The aim is to find the biaxial strain in the (001) plane at which the minimum direct gap of Al4AsP3 (Cm) reaches 1.73 eV within 0.01 eV. Each run uses PBE in Quantum ESPRESSO. Only the settings 0, +1.2, +2.4 and +3.6 % are available for calculation.

At +3.6 %, the first run yields 1.45 eV.

A value that is too low at the end of the range leaves only one direction open. This was the case for the first run. The next run used +2.4 %. The calculation gave 1.57 eV.

Drawing a straight line through the last two runs gives about +0.8 %. At +1.2 %, the nearest available setting, the result is 1.71 eV.

A larger step in the same direction is needed. The run at 0 % gives 1.73 eV.

The target is met within the tolerance. The search ends with this run.